Target: a density of states near the Fermi level of 1.262 states/eV per atom ± 0.040 states/eV per atom, among 12 films with (001) faces that contain ruthenium. Each density of states near the Fermi level is calculated individually with PBEsol in Quantum ESPRESSO 7.5.

For each candidate, the mean nearest-neighbour distance is already known from previous calculations:

| candidate | crystal structure | film | mean nearest-neighbour distance (Å) |
|---|---|---|---|
| RhRu(001) | C2/m | 16.5 Å | 2.608 |
| RuO2(001) | rutile | 6.2 Å | 1.855 |
| AlCu2Ru2(001) | – | 7 Å, Cu at the surface | 2.556 |
| Ba2RuO4(001) | I4/mmm | 20.0 Å | 2.205 |
| NiPd2RuGe2(001) | P-4m2 | 19.2 Å | 2.454 |
| Ru(001) | fcc | 9.4 Å | 2.609 |
| CoRuMoB4(001) | – | 12 Å, Ru at the surface | 1.955 |
| Ru2Si(001) | Pnma | 3.7 Å | 2.385 |
| AlCo2Ru2(001) | – | 7 Å, Co at the surface | 2.511 |
| CoCuRu(001) | – | 11 Å, Ru at the surface | 2.449 |
| FeNi2Ru(001) | – | 9 Å, Ru at the surface | 2.477 |
| TiRuGe(001) | P4/nmm | 12.1 Å | 2.580 |

Previous results for films with (001) faces that contain ruthenium show mean nearest-neighbour distance and density of states near the Fermi level rising together in most cases, with a larger mean nearest-neighbour distance usually paired with a higher density of states near the Fermi level. This guides the selection.

The search begins with NiPd2RuGe2(001), whose density of states near the Fermi level is 0.853 states/eV per atom. Too low. The next candidate, Ru(001), has a larger mean nearest-neighbour distance of 2.609 Å and gives 1.498 states/eV per atom. A straight line through the last two results puts the target at a mean nearest-neighbour distance of about 2.552 Å. Of the remaining candidates, AlCu2Ru2(001) comes nearest (2.556 Å) and gives 1.082 states/eV per atom. A straight line through the two latest results suggests a mean nearest-neighbour distance of about 2.579 Å. The next run is for TiRuGe(001), at 2.580 Å, and gives 0.472 states/eV per atom. This runs against the rule of thumb. The result for TiRuGe(001) lies further from the target, so the mean nearest-neighbour distance does not tell the whole story. Since the value is too low, we choose RhRu(001), whose mean nearest-neighbour distance is larger at 2.608 Å. The result is 1.237 states/eV per atom. It is the crystal that was looked for, found after five runs.